Candidates: 8 crystals of space group P4/mmm. The density of states near the Fermi level of each is calculated in turn with PBEsol+D3(BJ) in GPAW 26.7.0 until one reaches 0.605 states/eV per atom within 0.008 states/eV per atom. The geometries used here come from an earlier relaxation with PBE. For guidance, the already known mean atomic mass of the candidates is tabulated below.

```
candidate  mean atomic mass (u)
MgCuBiBr                     94
GaSb                         96
MgCuPBr                      50
CaHgSn2                     120
CaZnSn2                      86
MgCuSbBr                     72
CsNaAu2                     137
MgCuAsBr                     61
```

Guide for crystals of space group P4/mmm: a higher mean atomic mass mostly means a lower density of states near the Fermi level, according to earlier results.

First run: CsNaAu2, giving 0.083 states/eV per atom. The last value is too low. Moving to a lower mean atomic mass, the next candidate is MgCuAsBr, with 61 u. It gives 0.601 states/eV per atom. This crystal meets the target of 0.605 states/eV per atom within tolerance. The search ends after two runs.